We look for the strain along [0001] under uniaxial stress that gives ZrHfGeN (R3m) a Fermi velocity of 6.51 ×10⁵ m/s, within 0.05 ×10⁵ m/s, using PBEsol calculations in VASP. The available runs cover -3, -1.5, 0, +1.5 and +3 % and nothing in between.

Starting from -1.5 %, the calculation gives 5.86 ×10⁵ m/s. This falls short of the target, but with only one result the direction is unclear. A second run at +1.5 % gives 6.30 ×10⁵ m/s. A straight line through the last two runs reaches the target at about +2.9 %. The nearest available setting is +3 %, which gives 6.53 ×10⁵ m/s. This result falls inside the tolerance, and the search stops here.